**Tuning the basal-plane lattice thermal conductivity at 300 K of AlF3 (R-3c) by pressure**

Task: find the pressure at which AlF3 (R-3c) has a basal-plane lattice thermal conductivity at 300 K of 17.1 W/(m K) (tolerance 0.4 W/(m K)). Method: PBEsol, in GPAW 26.7.0. Restriction: the setting is limited to 0, 2.5, 5 and 10 GPa.

At 0 GPa, the first run gives 14.7 W/(m K).

Since the first run already sat at an end of the range and came out too low, every remaining candidate lies on one side of it. Next: 2.5 GPa. Result: 16.9 W/(m K).

The result lies within the tolerance around the target 17.1 W/(m K). The search stops after two runs.